## Finding a crystal with a chosen density among crystals of space group Cm

Which of 9 crystals of space group Cm has a density of 3.93 g/cm³, within 0.10 g/cm³? To find out, I calculated the density with PBE in VASP 6.6.1 for one candidate after another. The mean atomic mass of each candidate was already known. I list it below.

```
candidate,mean atomic mass (u)
Ni3Cu2Sn2,77.23
AlGaIn2S6,51.87
Mg2Cd3Te4S,92.83
Al2AsP,39.96
Al2InSbAs2,73.40
SiGe2Sn,73.01
AlInAsP,61.92
Cu2AgTeS3Cl,61.77
Hf2WMoO10,56.91
```

In my earlier results for crystals of space group Cm, those with a higher mean atomic mass mostly also have a higher density. I used this to guide the choice, but only within crystals of space group Cm. For the first candidate, Mg2Cd3Te4S, I obtained 4.68 g/cm³. The value lies above the target, so I went on to Ni3Cu2Sn2, whose mean atomic mass is lower (77.23 u). It gave 8.30 g/cm³. Ni3Cu2Sn2 did not follow the rule of thumb: its result moved away from the target. So the mean atomic mass is only part of the picture, and the search continued. To bring the value down, I turned to a crystal with a lower mean atomic mass. That was AlGaIn2S6, at 51.87 u, which gave 3.97 g/cm³. With this result within the tolerance, the search is over after three runs, and this is the crystal I was after.